Search over pressure for BN (zinc blende), target mean nearest-neighbour distance 1.5562 Å within 0.0010 Å, using PBEsol in Quantum ESPRESSO 7.5. The settings are limited to 0, 4, 8, 12 and 16 GPa.

At 0 GPa the result is 1.5620 Å. So far the value is too high. It is known that pressure usually brings the atoms closer together, so the next run uses 4 GPa and gives 1.5567 Å. This lies within tolerance. No further runs are needed.